Among 11 crystals of space group Imm2, I searched for a volume per atom of 20.9 Å³ within 0.8 Å³, running PBEsol in VASP for one candidate at a time. For guidance, the known mean atomic mass of every candidate is listed below.

| candidate | mean atomic mass (u) |
|---|---|
| LuGaO3 | 59 |
| La2GaNi2As | 90 |
| In2BSb3 | 101 |
| Zr4HfCN4 | 61 |
| Ga5As4N | 66 |
| Al3In2Sb5 | 92 |
| Al2Ga3N5 | 33 |
| ZrMoP2 | 62 |
| AlCuPt | 95 |
| Hg7Se6S | 136 |
| GaIn4Sb4P | 105 |

The choice is guided by earlier results for crystals of space group Imm2, where a higher mean atomic mass mostly came with a larger volume per atom. Starting with Ga5As4N, the volume per atom comes out as 20.0 Å³. Too low. Moving to a higher mean atomic mass, I ran La2GaNi2As (mean atomic mass 90 u) and got 20.4 Å³. This crystal meets the target within the tolerance. Total: two runs.